## The formation energy across crystals that contain bismuth: a search for a set value

Among 12 crystals that contain bismuth, one with a formation energy of -2.075 eV/atom to within 0.090 eV/atom is sought. Candidates are calculated one after another, using PBEsol in VASP.

For each candidate, the volume per atom from earlier calculations is given in the following table.

```
candidate,volume per atom (Å³)
TaVBi2O10 (Amm2),17.1
Cd2Sn2Bi3Sb (C2),36.5
Be2GeSnBi4 (I-4),28.9
LiPdRhBi (F-43m),16.0
Au2Bi (cubic Laves),20.9
GaIn5Bi6 (P-4m2),28.6
Li2TaBiO6 (R3),11.0
NaBiS2 (I4_1/amd),22.9
GaBi (P4/nmm),25.6
LaAlBi2O6 (Pmn2_1),15.4
MgCuBi (half-Heusler),21.2
NaBi (NiAs type),29.7
```

Among crystals that contain bismuth, a larger volume per atom has in earlier results mostly gone with a higher formation energy, and the choice is made accordingly.

1. For the first candidate, Au2Bi, the formation energy comes out as -0.069 eV/atom.
2. With the value too high, the next choice is Li2TaBiO6, whose volume per atom of 11.0 Å³ is smaller. The calculation gives -2.031 eV/atom.

The result agrees with the target of -2.075 eV/atom within the tolerance, and this crystal is therefore the one that was sought.